The task is to find the biaxial strain in the (0001) plane at which FeNi (R-3m) has a density of 8.40 g/cm³, within 0.01 g/cm³. The calculations use EAM in LAMMPS. The available settings are limited to 0, +0.5, +1 and +1.5 %.

The first run, at +1.5 %, gives 8.28 g/cm³. So far the value is too low. It is known that stretching a crystal usually lowers its density. This points to +1 % as the next setting. The result is 8.34 g/cm³. A linear estimate from the last two runs puts the target at about +0.50 %. The closest setting on offer is +0.5 %. It gives 8.40 g/cm³. The result is close enough to the target. No further runs are needed.